The search concerned BaCaMg2Zn2 (Amm2): at which share of Mg replaced by Li would its formation energy be -0.117 eV/atom, within 0.001 eV/atom? It was carried out with PBE in GPAW. Only the settings 0, 25, 50, 75 and 100 % were open to calculation.

At 50 %, the first calculation yielded -0.114 eV/atom. The value was too high. Since one run alone did not indicate the direction, a second one followed at 75 %, giving -0.106 eV/atom. The value had moved away from the target, so the next run went the other way, to 25 %, and gave -0.117 eV/atom. This met the target: at 25 %, the value was -0.117 eV/atom, after three runs in all.